# Finding a crystal with a specified density among crystals of space group C2/m

For 8 crystals of space group C2/m, the aim is to find one with a density of 6.193 g/cm³ (tolerance 0.300 g/cm³). The density was obtained one candidate at a time, using r2SCAN in VASP.

The known values of mean atomic mass for all candidates are given in the following table.

| candidate | mean atomic mass (u) |
|---|---|
| Ta2S5 | 74.60 |
| Cu3BiTe4 | 113.75 |
| ZrHfMo4N6 | 61.46 |
| Ta4WMo3N8 | 81.72 |
| Ta6CN2 | 125.08 |
| Tl2CO3 | 78.13 |
| Co4RuSi10 | 41.18 |
| HfTi3C4 | 46.27 |

For crystals of space group C2/m, earlier results show that a higher mean atomic mass mostly goes with a higher density. This was used to guide the choice.

Ta2S5 was calculated first and gives 4.130 g/cm³. The value is too low. A candidate with a higher mean atomic mass, Ta4WMo3N8 at 81.72 u, was calculated next and yields 13.031 g/cm³. A straight line through the last two results puts the target at a mean atomic mass of about 76.25 u. Of the remaining candidates, Tl2CO3 comes nearest (78.13 u), and it gives 7.497 g/cm³. The search is concluded without a match. Based on the results so far and the selection rule used, the sought crystal should have a mean atomic mass between 74.60 u and 78.13 u, but none of the untried candidates falls in that range. The closest result, 7.497 g/cm³, was obtained for Tl2CO3.